### Finding the strain along [11-20] under uniaxial stress that gives Ca2IN (R-3m) the band gap we want

We now use VASP and r2SCAN+D4 to find out at what strain along [11-20] under uniaxial stress the band gap of Ca2IN (R-3m) comes to 2.563 eV, allowing a tolerance of 0.009 eV. These calculations start from crystal structures that had been relaxed with another method, namely PBEsol. Runs are possible at -3, -2, -1 and 0 %, and at no other settings in between or beyond these.

A first run at -1 % returns 2.626 eV.

Too high, then. One run alone does not show the direction, so we also run at -3 %, which gives 2.502 eV.

The last two runs define a straight line, which crosses the target near -2.0 %. The closest setting on offer is -2 %. It gives 2.567 eV.

That meets the target: at -2 % the value is 2.567 eV.